We have 8 crystals of space group C2/c and want the one with a formation energy of −1.043 eV/atom, allowing 0.100 eV/atom. The formation energy is calculated with r2SCAN+D3(BJ)-ATM in the unnamed code for one candidate at a time.

The following table shows the mean nearest-neighbour distance for all candidates, known from earlier calculations.

| candidate | mean nearest-neighbour distance (Å) |
|---|---|
| NaMgGaO3 | 1.9240 |
| YNbO4 | 1.9504 |
| Ta2S5 | 2.3049 |
| YTaO4 | 1.9585 |
| LaBiO4 | 2.1182 |
| NaMgBO3 | 1.6751 |
| Ta2Se5 | 2.4432 |
| Ta2O5 | 1.8896 |

Earlier results tell us something useful here: among crystals of space group C2/c, the formation energy is mostly higher when the mean nearest-neighbour distance is larger. The choice of candidates follows this trend. Starting with NaMgGaO3, we get a formation energy of −2.122 eV/atom. The value is too low, so we choose LaBiO4, which has a larger mean nearest-neighbour distance of 2.1182 Å. The calculation gives −2.192 eV/atom. Unexpectedly, LaBiO4 lands further from the target than before. The mean nearest-neighbour distance alone does not decide the result. We keep searching. We need a higher result, which points to a larger mean nearest-neighbour distance. Ta2Se5, with 2.4432 Å, gives −0.660 eV/atom. A straight line through the last two results puts the target at a mean nearest-neighbour distance of about 2.3620 Å. Of the remaining candidates, Ta2S5 (2.3049 Å) comes nearest, and it gives −1.003 eV/atom. That is close enough to the target of −1.043 eV/atom, so the search ends with this crystal after four runs.